Here the question is which crystal among 11 crystals of space group Pmm2 reaches a maximum zone-centre phonon frequency without LO shift of 354.2 cm⁻¹, within 10.0 cm⁻¹. We calculate the maximum zone-centre phonon frequency without LO shift candidate by candidate with PBE in CP2K. Earlier calculations already give the volume per atom for each candidate, as listed in the following table.

```
candidate  volume per atom (Å³)
SrPbPI                    46.17
Ge7Sn                     25.55
ZnSnSbP                   28.05
Al4Sb2AsP                 26.08
SiGe                      22.09
BaPbPI                    49.85
HfTiPb2O6                 13.84
AlGaPN                    15.56
ScAlAsP                   24.82
CaPbPI                    42.81
SnPbSe2                   29.34
```

For crystals of space group Pmm2, earlier results suggest that a larger volume per atom mostly goes with a lower maximum zone-centre phonon frequency without LO shift. This trend helps us decide which candidate to try next. We start with AlGaPN, whose maximum zone-centre phonon frequency without LO shift comes out as 547.0 cm⁻¹. Too high. A crystal with a larger volume per atom should bring us closer, so we try SnPbSe2 with 29.34 Å³, which gives 89.0 cm⁻¹. A straight line through the last two results puts the target at a volume per atom of about 21.36 Å³. Of the candidates left, SiGe is closest, at 22.09 Å³. It gives 463.3 cm⁻¹. From the last two results, a linear estimate gives a volume per atom of roughly 24.20 Å³. Among the candidates left, ScAlAsP is nearest with 24.82 Å³. The result is 359.2 cm⁻¹. That makes this crystal the one sought, and no further candidates need to be checked.